This search finds the biaxial strain in the (001) plane that gives TiVW2N2 (C222_1) a volume per atom of 10.87 Å³, within 0.02 Å³. Each run is an LDA calculation in SIESTA. Calculations are available only at -3, -2, -1 and 0 %.

Starting at 0 %, the value is 11.15 Å³. The current value is too high, and stretching a crystal usually gives it more volume. This points to -1 % as the next setting. It gives 11.00 Å³. A straight line through the two latest results meets the target near -1.9 %, so the next run uses -2 % and gives 10.86 Å³. That result meets the target of 10.87 Å³ within the tolerance. The search stops after three runs.